MgZn3O4 (Pmm2): which biaxial strain in the (001) plane gives an in-plane stress of -1.675 GPa, to within 0.200 GPa? Calculations with PBE in VASP should answer this. Only -1.5, -0.75, +0.75 and +1.5 % can be run, and nothing else is available.

Run 1, at +1.5 %, gives 1.423 GPa.

As the value is too high and more stretching needs more tensile stress, the search moves to +0.75 %. This gives 0.733 GPa.

A straight line through the last two runs reaches the target at about -1.87 %. Nearest available setting is -1.5 %, which gives -1.607 GPa.

This is close enough to -1.675 GPa, so the search ends here, after three runs.

Summary of the runs above, earliest first.

| strain (%) | in-plane stress (GPa) |
|---|---|
| 1.5 | 1.423 |
| 0.75 | 0.733 |
| -1.5 | -1.607 |